## Searching crystals of space group Cmmm that contain oxygen for a target band gap

In this example we search 9 crystals of space group Cmmm that contain oxygen for a band gap of 0.811 eV, allowing 0.090 eV, and we calculate the band gap of one candidate at a time with PBE in GPAW.

The table below gives the formation energy of every candidate, taken from earlier calculations.

| candidate | formation energy (eV/atom) |
|---|---|
| Ba3Ti2SnO9 | -2.759 |
| Hf2SiGeO8 | -2.635 |
| MoPbO4 | -1.490 |
| TiTeO4 | -1.856 |
| Te2SO9 | -0.444 |
| RuWO4 | -1.509 |
| Zr3GeO8 | -2.905 |
| HfV3O8 | -2.536 |
| TiSnO4 | -2.303 |

Earlier results for crystals of space group Cmmm that contain oxygen show that those with a higher formation energy mostly have a smaller band gap, and this guides our choice among the candidates. Beginning with Zr3GeO8, we find a band gap of 2.272 eV. As the last result is too high, we pick TiTeO4, whose formation energy of -1.856 eV/atom is higher, and find 0.808 eV. With 0.808 eV, TiTeO4 meets the target of 0.811 eV, after two runs in all.